The task was to determine at which pressure SiPbAs2 (R3m) has a lattice parameter a of 3.7600 Å to within 0.0070 Å. I answered it with r2SCAN+D3(BJ) runs in VASP. The available settings are limited to 0, 1.5, 3 and 4.5 GPa, and I have no runs at any other value.

I began with a run at 3 GPa, which gave 3.7978 Å.

The value so far is too high. Since pressure usually shortens the lattice parameters, I moved to 4.5 GPa, which gave 3.7566 Å. The result lies within the tolerance of the target, so no further runs are needed.